## Mo4Se7S (Cm): setting the density by pressure

Search log for Mo4Se7S (Cm): which pressure gives a density of 7.341 g/cm³, with a tolerance of 0.020 g/cm³? Each point is a PBE+D3(BJ) calculation in VASP. Runs can be done at 0, 1, 2, 3 and 4 GPa only.

First run at 0 GPa: 6.897 g/cm³. With the value too low and the fact that pressure raises the density, 1 GPa is the next setting to run. It yields 7.029 g/cm³. The target should fall at about 3.4 GPa, going by a straight line through the last two runs. 3 GPa is the nearest available choice and gives 7.244 g/cm³. A straight line through the last two runs reaches the target near 3.9 GPa. The nearest available setting is 4 GPa, which gives 7.337 g/cm³. That is within tolerance, so the search stops here.